Finding the biaxial strain in the (111) plane at which the band gap of PbTe (rock salt) is 0.50 eV, within 0.01 eV, took several PBEsol calculations in GPAW 26.7.0, which I describe below. Runs are possible only at 0, +0.8, +1.6 and +2.4 %, so that is the set of settings to choose from.

My starting point was 0 %, and the result there was 0.59 eV.

Because the run at the end of the range already gave too high a value, the remaining candidates all lay on one side of it. Of those, +1.6 % was next, and it gave 0.41 eV.

A linear estimate from the last two runs gives roughly +0.80 %, and since +0.8 % is the nearest available setting, I ran that and obtained 0.50 eV.

Since this lies within the tolerance, the search was complete after three runs.

For reference, the table below lists every run from above in the order it was done.

```
strain (%)  band gap (eV)
0                    0.59
1.6                  0.41
0.8                  0.50
```